Our aim was to tune the pressure until the band gap of ScGaN2 (P3m1) came within 0.01 eV of 2.24 eV. All runs were done in FLEUR with LDA. For the crystal structures we relied on a previous relaxation done with PBEsol. Our choice was restricted to the settings we could actually run, which were 0, 1.5, 3 and 6 GPa.

The run at 0 GPa comes out at 2.17 eV. The value from the first run, at the extreme setting, was too low. With only one direction left to go, we moved on to 3 GPa. This run gave 2.24 eV. This is close enough to 2.24 eV, and we are done after two runs.